The aim here is to find the biaxial strain in the (001) plane for which NbVO4 (Cmmm) has a volume per atom of 10.965 Å³, to within 0.010 Å³. Calculations were carried out with VASP 6.6.1 at the PBEsol level. Runs are available at 0, +0.75, +1.5 and +2.25 % and at no other settings.

At 0 %, the calculated value is 10.739 Å³. The current value is too low. As stretching a crystal usually gives it more volume, the appropriate next setting is +0.75 %, and this yields 10.818 Å³.

A straight line through the last two runs reaches the target at about +2.15 %. The nearest available setting is +2.25 %, which gives 10.960 Å³. With the target of 10.965 Å³ now matched within the tolerance, the search ends after three runs.